For MgGeO2 (Amm2), a volume per atom of 10.81 Å³ is wanted, with a tolerance of 0.06 Å³. The pressure is changed from run to run, and the volume per atom is calculated each time with LDA in SIESTA 5.4.2. For this question, the settings at which runs can be carried out are 0, 5, 10 and 15 GPa, and no others.

To begin with, a calculation is made at 0 GPa. It gives 11.37 Å³. A value that is too high has been obtained. As pressure lowers the volume per atom, the next run is made at 10 GPa. This run yields 10.42 Å³. A linear estimate from the last two runs puts the target at about 5.9 GPa. Since the nearest setting that can be used is 5 GPa, the next run is made there. It gives 10.82 Å³. The result is close enough to the target, 10.81 Å³, and no further runs are needed. In total, three runs were made.